# Strain along [100] under uniaxial stress required for a target uniaxial stress in Y3ScSi6N8O6 (Cm)

The aim was a uniaxial stress of -2.8 GPa for Y3ScSi6N8O6 (Cm), with a tolerance of 0.3 GPa, reached by varying the strain along [100] under uniaxial stress. All runs were done in VASP at the PBEsol level. Runs were available for -1, -0.5, +0.5 and +1 %, and only for these.

The run at +0.5 % came first and yielded 1.4 GPa. -1 % was run next and gave -2.9 GPa. It lay on the side indicated by physics, since more stretching needs more tensile stress and the value so far had been too high. The search ended here, since the result was within the tolerance.